Among 8 films with (11-20) faces, we look for one with an ionisation energy of 7.7 eV, within 0.1 eV. Each candidate is calculated in turn, using r2SCAN in the unnamed plane-wave code. The geometries used here come from an earlier relaxation with PBEsol.

Earlier calculations give the following values of band gap for the candidates.

```
candidate,crystal structure,film,band gap (eV)
AlGa2BAs4(11-20),P3m1,5.8 Å,0.4
SiGe2C(11-20),P3m1,8.7 Å,0.1
AlBiO3(11-20),R3c,10.7 Å,2.6
MgCdSeS(11-20),P3m1,8.3 Å,2.9
VTl2CS(11-20),P-6m2,3.5 Å,0.7
NaCoO2(11-20),R-3m,7.2 Å,0.4
Cd2H2BrClO2(11-20),P3m1,3.7 Å,3.9
AlIn4Sb2P3(11-20),R3m,6.4 Å,0.6
```

The choice is guided by what earlier results show for films with (11-20) faces, namely that a larger band gap mostly comes with a higher ionisation energy.

For the first candidate, MgCdSeS(11-20), the calculation gives 6.6 eV.

That is too low, so next we take a crystal with a larger band gap: Cd2H2BrClO2(11-20), whose band gap is 3.9 eV. It gives 7.7 eV.

Since the result lies within the tolerance, this is the crystal sought and no further candidates need checking.